## Which of the crystals of space group Pmmm that contain platinum reaches the wanted density?

Which of 15 crystals of space group Pmmm that contain platinum has a density of 11.115 g/cm³, within 0.300 g/cm³? We calculate the density one candidate at a time with PBE in VASP 6.6.1.

The known mean atomic mass of every candidate appears in the following table.

<table>
<tr><th>candidate</th><th>mean atomic mass (u)</th></tr>
<tr><td>Fe3Ni7Pt2</td><td>80.7</td></tr>
<tr><td>MnNi2Pt</td><td>91.9</td></tr>
<tr><td>FeNi2Pt</td><td>92.1</td></tr>
<tr><td>Mn6CuPt5</td><td>114.0</td></tr>
<tr><td>Pd5Pt</td><td>121.2</td></tr>
<tr><td>MnCoPt2</td><td>126.0</td></tr>
<tr><td>AuPd3Pt</td><td>142.3</td></tr>
<tr><td>MnNi4Pd2Pt</td><td>87.2</td></tr>
<tr><td>CuPt3</td><td>162.2</td></tr>
<tr><td>Al2NiPt</td><td>76.9</td></tr>
<tr><td>AlAuPt10P2</td><td>159.8</td></tr>
<tr><td>CoCuPt2</td><td>128.2</td></tr>
<tr><td>MnFe4Pd2Pt</td><td>85.8</td></tr>
<tr><td>InCuAgPt</td><td>120.3</td></tr>
<tr><td>PtRhO4</td><td>60.3</td></tr>
</table>

We choose candidates using a trend from earlier results for crystals of space group Pmmm that contain platinum: where the mean atomic mass is higher, the density is mostly higher.

The first candidate is MnCoPt2, and its density comes out as 14.983 g/cm³.

We need a lower result, so we take Fe3Ni7Pt2, with a lower mean atomic mass of 80.7 u. The calculation gives 11.127 g/cm³.

So this crystal is the one we look for, found after two runs.